Finding the pressure at which Au (fcc) reaches a target volume per atom

Calculations with PET-OMAD-S in UPET 0.3.1 are used to determine the pressure at which the volume per atom of Au (fcc) equals 16.778 Å³, within a tolerance of 0.030 Å³. Each run must use one of the following settings: 0, 1.5, 3, 4.5 and 6 GPa.

At 3 GPa, the calculation yields 16.627 Å³. The value obtained so far is too low. Since pressure lowers the volume per atom, the next run uses 1.5 GPa, which gives 16.777 Å³. This agrees with the target of 16.778 Å³ within the tolerance, which concludes the search after two runs.